Which of 12 crystals that contain antimony has a mean nearest-neighbour distance of 3.19 Å, within 0.04 Å? The mean nearest-neighbour distance was calculated for one candidate at a time with rSCAN in GPAW 26.7.0.

For every candidate, the mean atomic mass is known beforehand and given below.

| candidate | structure | mean atomic mass (u) |
|---|---|---|
| In2SbAs | P-4m2 | 106.6 |
| VFeSb | half-Heusler | 76.2 |
| GaIn2Sb2As | P3m1 | 103.0 |
| GaBSbP | P3m1 | 58.3 |
| LiCuSb | P6_3mc | 64.1 |
| NaTi2SbC | P4/mmm | 50.5 |
| B2SbP | P-4m2 | 43.6 |
| Ga3InSb4 | P-43m | 101.4 |
| BiSb | rock salt | 165.4 |
| B3Sb2As | P3m1 | 58.5 |
| SnSb | WC type | 120.2 |
| AlGaSbAs | P3m1 | 73.3 |

In earlier results for crystals that contain antimony, crystals with a higher mean atomic mass have mostly shown a larger mean nearest-neighbour distance. This observation is used to choose among the candidates. The value obtained for GaBSbP, the starting candidate, is 2.16 Å. To raise the result, a candidate with a higher mean atomic mass is needed. BiSb, at 165.4 u, gives 3.18 Å. This is the crystal that was looked for, and the search concludes after two runs.